Question: which of 16 films that contain thorium has a density of states near the Fermi level of 0.28 states/eV per atom, within 0.03 states/eV per atom? The density of states near the Fermi level is calculated with r2SCAN in the unnamed plane-wave code, one candidate at a time.

Table: mean nearest-neighbour distance for each candidate, from earlier calculations.

| candidate | crystal structure | film | mean nearest-neighbour distance (Å) |
|---|---|---|---|
| Th2Al(101) | I4/mcm | 9.0 Å | 3.06 |
| ThAlRh(10-10) | P-62m | 18.4 Å | 2.75 |
| ThOs2Si2(100) | I4/mmm | 6.3 Å | 2.53 |
| ThNi(100) | Pnma | 6.9 Å | 2.69 |
| Th3Na(111) | Cu3Au type | 5.7 Å | 3.36 |
| ThN(001) | rock salt | 5.1 Å | 2.25 |
| ThSi2(110) | I4_1/amd | 5.8 Å | 2.60 |
| ThGe2(001) | – | 10 Å, Th at the surface | 2.74 |
| ThRu2B2(001) | Fddd | 5.0 Å | 2.16 |
| ThB6(311) | Pm-3m | 6.2 Å | 1.81 |
| ThS(110) | rock salt | 10.0 Å | 2.83 |
| ThGaSi(100) | I-4m2 | 8.3 Å | 2.64 |
| ThPd2Si2(100) | I4/mmm | 10.4 Å | 2.56 |
| ThSb2(100) | P4/nmm | 8.7 Å | 3.11 |
| Th4AlIn(101) | – | 9 Å, In at the surface | 3.09 |
| ThPb3(111) | – | 11 Å, Pb at the surface | 3.28 |

Guide: among films that contain thorium, earlier results link a larger mean nearest-neighbour distance with a higher density of states near the Fermi level in most cases.

First candidate: ThPb3(111), with 0.73 states/eV per atom. The result is above the target. A smaller mean nearest-neighbour distance is needed, so ThNi(100) (2.69 Å) comes next and gives 0.90 states/eV per atom. ThNi(100) moved the result away from the target, against the rule of thumb. So mean nearest-neighbour distance is not all that counts. The search continues. Since the value is too high, the next candidate has a smaller mean nearest-neighbour distance: ThB6(311), with 1.81 Å. Result: 0.28 states/eV per atom. That is the crystal we were looking for, found after three runs.